Among 14 crystals of space group R-3m, one with a longitudinal speed of sound of 5.4 km/s, within 0.1 km/s, is sought. The longitudinal speed of sound is calculated for one candidate after another with SevenNet-l3i5 in SevenNet.

Earlier calculations give the following values of the mean nearest-neighbour distance for the candidates.

```
candidate    mean nearest-neighbour distance (Å)
Mg2Ga3InO8                                  2.03
Co3Ru4                                      2.59
Hf2Cr3CN4                                   2.15
KBiO2                                       2.55
MgS2                                        2.27
Mg2GaNi3                                    2.55
Hf2Sn3O10                                   2.19
Cs4NbTlBr12                                 2.91
Zr3Hf2O10                                   2.20
Rh3Si2Se2                                   2.44
Hf4VC5                                      2.26
Mg2Sc3AlO8                                  2.01
NiIrSi4                                     2.38
NaTaP2                                      2.62
```

It is known from earlier results for crystals of space group R-3m that the longitudinal speed of sound is mostly lower when the mean nearest-neighbour distance is larger. The search is directed accordingly.

The first candidate is Cs4NbTlBr12, for which a longitudinal speed of sound of 1.7 km/s is obtained.

As the value is too low, MgS2 is calculated next, its mean nearest-neighbour distance being smaller at 2.27 Å. The result is 5.4 km/s.

The crystal sought is thus found after two runs.